We look for the biaxial strain in the (0001) plane at which MgZn3O4 (P3m1) has a volume per atom of 11.524 Å³, within 0.020 Å³. All runs use rigid-ion Morse in LAMMPS. The available settings are limited to -3.6, -2.4, -1.2 and 0 %.

At −3.6 %, the first run gives 11.378 Å³. The value so far is too low. Since stretching a crystal usually gives it more volume, the next run used −1.2 %, which gave 11.637 Å³.

A linear estimate from the last two runs puts the target near −2.2 %. We run at −2.4 %, the closest available setting, and get 11.516 Å³. That lies within tolerance of the target of 11.524 Å³. The search ends after three runs.